### Finding the right band gap among crystals with the rutile structure

Here we search 10 crystals with the rutile structure for a band gap of 0.78 eV. The tolerance is 0.10 eV. We calculate one candidate after the other with PBEsol in GPAW 26.7.0. Before these calculations, the structures had been relaxed with r2SCAN. Here is the mean atomic mass of each candidate. These values are already known.

| candidate | mean atomic mass (u) |
|---|---|
| PbO2 | 79.73 |
| MgC2 | 16.11 |
| SiO2 | 20.03 |
| TiO2 | 26.62 |
| CdH2 | 38.14 |
| SnO2 | 50.24 |
| GeO2 | 34.88 |
| IrO2 | 74.74 |
| RuO2 | 44.36 |
| CaH2 | 14.03 |

We can lean on earlier results for crystals with the rutile structure. In those, crystals with a higher mean atomic mass mostly had a smaller band gap. The choice follows this trend.

First up is PbO2, with a band gap of 0.00 eV. This is too low, so we go to a crystal with a lower mean atomic mass. That is SnO2, with 50.24 u. Its result is 0.72 eV. The search is over after two runs: this crystal is the one we were looking for.